# Picking a crystal by its band gap from crystals that contain nitrogen

The goal is a band gap of 1.5 eV, to within 0.1 eV, among 11 crystals that contain nitrogen. Candidates are calculated one after another with HSE06 in VASP 6.6.1. Structures were relaxed beforehand with PBE. The table gives the known mean atomic mass of every candidate.

```
candidate  structure  mean atomic mass (u)
HfPbSbN         P3m1                130.36
La4S3N2         Pnnm                 75.54
AlGa2N3        P-3m1                 34.74
TaNbN2          Imm2                 75.47
Si4SN4O           Cm                 21.64
Al3Sb2N        I-4m2                 56.41
Y2PN          P4/mmm                 55.70
Mn6Cd2CN      P4/mmm                 58.05
ScGaBN3         P3m1                 27.92
Al6Sb4AsN       P3m1                 61.49
AlGaPN        Pmc2_1                 35.42
```

The mean atomic mass serves as a guide here, since earlier results for crystals that contain nitrogen show that a higher mean atomic mass mostly comes with a smaller band gap.

1. Starting with Al3Sb2N, the band gap comes out at 0.0 eV.
2. Since that is too low, AlGa2N3, with a lower mean atomic mass of 34.74 u, is next. Result: 2.8 eV.
3. Linear estimate: mean atomic mass ≈ 44.80 u. Closest remaining candidate: AlGaPN, at 35.42 u. Result: 1.5 eV.

This crystal matches the target value 1.5 eV, so the search stops after three runs.